The question is which biaxial strain in the (001) plane brings the volume per atom of HfTi3Si8 (C222) to 14.47 Å³, within 0.03 Å³. Calculations with SevenNet-l3i5 in SevenNet answer it. Runs are possible only at -1, 0, +1 and +2 %.

The first run, at 0 %, gives 14.64 Å³.

So far the result is too high. Since stretching a crystal usually gives it more volume, the next setting is -1 %. It gave 14.48 Å³.

This is close enough to 14.47 Å³. The search is complete.